Among 11 crystals that contain barium, we look for a longitudinal speed of sound of 3.68 km/s within 0.07 km/s, running MACE-MPA-0 calculations in MACE 0.3.16 for one candidate at a time.

The table below lists the mean atomic mass of each candidate, which is already known.

```
candidate   structure  mean atomic mass (u)
BaSrCu2O4         P-1                  52.0
Ba3SrCu4O8         Cm                  55.1
Ba3SnO          Pm-3m                 109.3
Ba2SrZr3O9     P4/mmm                  52.0
Ba2LaNbO6        C2/m                  60.2
BaYAu2O5       P4/mmm                  77.8
Ba3In2O6       I4/mmm                  67.1
BaMg2Hg3O6       C2/m                  73.6
Ba3FeN3        P6_3/m                  72.8
Ba2SrPb3O9         Pm                  75.2
Ba2RuPbO6        C2/m                  67.9
```

The search relies on earlier results for crystals that contain barium, in which a higher mean atomic mass mostly comes with a lower longitudinal speed of sound.

The search begins with BaYAu2O5. Its longitudinal speed of sound is 3.90 km/s. The last value lies above the target, so the next candidate needs a higher mean atomic mass. We choose Ba3SnO (109.3 u), which gives 3.64 km/s. With this result the crystal matches 3.68 km/s, and the search stops after two runs.